Calculations with PET-OMAD-S in UPET 0.3.1, done one candidate at a time, are used to find which of 11 crystals that contain tantalum has a c-axis thermal expansion coefficient at 300 K of 10.35 ×10⁻⁶/K within 0.20 ×10⁻⁶/K.

From earlier calculations, the formation energy of every candidate is already known:

```
candidate         formation energy (eV/atom)
TaW2Mo (P4/mmm)                      -0.0562
HfTaCN (P4/mmm)                      -1.2764
ZrTaCN (P4/mmm)                      -1.2703
TaAl3 (I4/mmm)                       -0.3130
TaPt (P4/mmm)                        -0.6589
HfTa3C4 (P4/mmm)                     -0.7894
TaRh (P4/mmm)                        -0.4793
Hf2TaC2N (P-3m1)                     -1.2929
TaNbMo2 (P4/mmm)                     -0.1399
TiTaC2 (R-3m)                        -0.8816
TaSi2 (I4/mmm)                       -0.4897
```

For crystals that contain tantalum, earlier results show that the c-axis thermal expansion coefficient at 300 K is mostly larger where the formation energy is higher. This rule guides which candidate comes next.

A first calculation, for TaAl3, yields 15.86 ×10⁻⁶/K. With the result too high, HfTa3C4 is chosen for its lower formation energy of -0.7894 eV/atom. It returns 5.16 ×10⁻⁶/K. The last two points, taken on a straight line, suggest a formation energy of about -0.5583 eV/atom. The best remaining match is TaSi2, with -0.4897 eV/atom, and its result is 10.39 ×10⁻⁶/K. The search ends here, since this crystal meets the target of 10.35 ×10⁻⁶/K.